# Search over share of Cl replaced by I for a set density of RbCl (rock salt)

Target: a density of 3.63 g/cm³ for RbCl (rock salt), within 0.04 g/cm³. To get there, the share of Cl replaced by I is changed and each run is calculated in UPET 0.3.1 with PET-OMAD-S. Calculations are limited to 0, 25, 50, 75 and 100 %.

At 0 % the result is 2.87 g/cm³. With the first run at the end of the range and the result too low, the search can only go one way. 50 % comes next and gives 3.24 g/cm³. The step helped but fell short. Next is 100 %, with 3.63 g/cm³. Close enough to 3.63 g/cm³. Stopped after three runs.